### Strain along [110] under uniaxial stress and the volume per atom of Pb2TeSe (P4/mmm)

At which strain along [110] under uniaxial stress does the volume per atom of Pb2TeSe (P4/mmm) reach 32.69 Å³, within 0.03 Å³? Calculations with PBE in VASP 6.6.1 answer this. The available settings are -0.75, 0, +0.75 and +1.5 %. No others can be used.

The first run, at 0 %, gives 32.90 Å³. A value that is too high calls for a change of setting. Since stretching a crystal usually gives it more volume, the change went toward -0.75 %. This gave 32.69 Å³. This matches the target within the tolerance, so the search ends after two runs.